I searched for the pressure that gives InCuAg2 (P3m1) a change in volume per atom of −7.94 %, accepting a deviation of 0.50 %. All runs used WC with SIESTA 5.4.2. Calculations can only be run at the following settings: 4, 8, 12 and 16 GPa.

At 4 GPa, the calculation gives −3.55 %.

An extreme setting was used first, and the value it produced is too high. The remaining options are all on one side, so the next run is at 12 GPa, with the result −8.94 %.

The next setting, 8 GPa, lies between 4 GPa and 12 GPa, whose results bracket the target. It gave −6.53 %.

This concludes the search without success. The results for 8 GPa and 12 GPa lie on either side of the target of −7.94 %, and no setting exists between them, but both miss the tolerance. Closest is 12 GPa, which gives −8.94 %. Linear interpolation puts the target at approximately 10.3 GPa.

For reference, the table below lists all runs described above, in the order in which they were made.

```
pressure (GPa)  change in volume (%)
4                              −3.55
12                             −8.94
8                              −6.53
```